### The longitudinal speed of sound across crystals of space group P4mm and the choice of a candidate

In this protocol the longitudinal speed of sound of 12 crystals of space group P4mm is calculated one crystal after the other with PET-OMat-S in UPET until one of them reaches 3.3 km/s within 0.1 km/s. The following table lists the volume per atom of each candidate, as known from earlier calculations.

| candidate | volume per atom (Å³) |
|---|---|
| CoNi3Pt4 | 13.4 |
| MnFe2CoNi8 | 11.1 |
| TiVMnFe | 12.4 |
| CoNi2PtSi8 | 13.9 |
| CoPdSiGe | 13.7 |
| Pd2SiGe | 15.3 |
| NaLiCu2Se2 | 18.0 |
| Ni2PdPt | 13.2 |
| TaAlCoNi | 13.0 |
| TiGaNiRu | 13.7 |
| SrHfSb2Te2 | 29.1 |
| Hf2TaWN2 | 14.2 |

Since earlier results for crystals of space group P4mm show a lower longitudinal speed of sound mostly accompanying a larger volume per atom, this relation serves as a guide in the search. We begin with CoNi3Pt4, and the calculation gives 4.4 km/s. This is too high, so the next candidate should have a larger volume per atom. We choose NaLiCu2Se2, whose volume per atom is 18.0 Å³, and obtain 3.3 km/s. With this value inside the tolerance, the crystal sought has been found, and the search ends after two runs.